We calculate the minimum direct gap of 9 crystals that contain phosphorus with r2SCAN+D4 in VASP, one candidate at a time, until one comes within 0.050 eV of 4.605 eV. Here is the formation energy for each candidate, as found in earlier calculations.

```json
[
  {"candidate": "GaBP2", "structure": "P-4m2", "formation energy (eV/atom)": -0.2816},
  {"candidate": "Al5GaAs5P", "structure": "Cm", "formation energy (eV/atom)": -0.6000},
  {"candidate": "P2O3", "structure": "Fd-3m", "formation energy (eV/atom)": -1.6584},
  {"candidate": "Al4As3P", "structure": "Amm2", "formation energy (eV/atom)": -0.6369},
  {"candidate": "Al5InAs5P", "structure": "Cm", "formation energy (eV/atom)": -0.5749},
  {"candidate": "AlGa3As3P", "structure": "Amm2", "formation energy (eV/atom)": -0.4941},
  {"candidate": "AlB2AsP2", "structure": "I-4m2", "formation energy (eV/atom)": -0.2646},
  {"candidate": "Al5SbAs5P", "structure": "Cm", "formation energy (eV/atom)": -0.4031},
  {"candidate": "Al4PN3", "structure": "Cm", "formation energy (eV/atom)": -1.1867}
]
```

Among crystals that contain phosphorus, a higher formation energy has mostly gone with a smaller minimum direct gap in earlier results, and the search uses this to choose candidates. First up is Al4As3P. The calculation gives a minimum direct gap of 1.746 eV. Too low, so we pick a candidate with a lower formation energy. P2O3 has -1.6584 eV/atom and gives 4.610 eV. The result lies within the tolerance, which makes this crystal the answer.